This entry searches 11 crystals of two elements for a density of 10.946 g/cm³ within 0.400 g/cm³. Each candidate is calculated in turn with SevenNet-l3i5 in SevenNet. The candidates and their mean atomic masses, known in advance:

```
candidate,mean atomic mass (u)
Si5C3 (Pm),22.1
BaAs2 (P6/mmm),95.7
ZnP4 (P2_1/c),37.9
ZnSn3 (P6_3/mmc),105.4
Al2Mo (CdI2 type),50.0
Ta2Br (C2/m),147.3
Fe2Re (P6_3/mmc),99.3
CuF (zinc blende),41.3
Ti2Sn (P6_3/mmc),71.5
NbRu3 (P6_3/mmc),99.0
CsO (Immm),74.5
```

The candidates are crystals of two elements. Earlier results for crystals of two elements indicate that a higher mean atomic mass mostly comes with a higher density, and this guides which candidate is tried.

1. First candidate: CuF, giving 4.879 g/cm³.
2. This is too low, so a crystal with a higher mean atomic mass is next: NbRu3, with 99.0 u. It gives 10.991 g/cm³.

This crystal is the one that was looked for. No further candidates are checked.